## Which biaxial strain in the (110) plane gives SiC (zinc blende) the wanted bulk modulus

At which biaxial strain in the (110) plane does the bulk modulus of SiC (zinc blende) reach 223.2 GPa, within 2.0 GPa? We answer this with PBEsol calculations in Quantum ESPRESSO. The choice of settings is limited to 0, +1, +2 and +3 %.

Starting at +2 % gives 193.4 GPa.

Since the value is too low and the direction is unknown, we try 0 %. This gives 222.0 GPa.

The result lies within the tolerance, and the target of 223.2 GPa is met after two runs.